# Tuning the minimum direct gap of WS2 (P6_3/mmc) by strain along [1-100] under uniaxial stress

We search for the strain along [1-100] under uniaxial stress that brings the minimum direct gap of WS2 (P6_3/mmc) to 1.79 eV. The tolerance is 0.01 eV. All runs use r2SCAN+D3(BJ) in VASP 6.6.1. We can run at -1, 0, +1 and +2 %. No other settings are possible.

At +1 %, the first run yields 1.84 eV. The value is too high. With one point the direction is unclear. At 0 %, the second run gives 1.90 eV. By a linear estimate, the target lies at about +1.8 %. The next run is at +2 %, the nearest available setting. It yields 1.79 eV. The tolerance is met, so the search ends. It took three runs in total.